The task for ZnHgTeSe (R3m) is to find the biaxial strain in the (10-10) plane that brings its density to 6.987 g/cm³, within 0.010 g/cm³, using r2SCAN calculations in VASP 6.6.1. Runs can be done at -3, -2, -1 and 0 % only.

The search starts at 0 %, which gives 6.773 g/cm³. Because stretching a crystal usually lowers its density, a value that is too low means stepping toward -2 %. Result: 6.918 g/cm³. Drawing a straight line through the two latest results puts the target at about -3.0 %, so -3 % is used as the nearest available setting. Result: 6.992 g/cm³. This meets the tolerance. Search finished.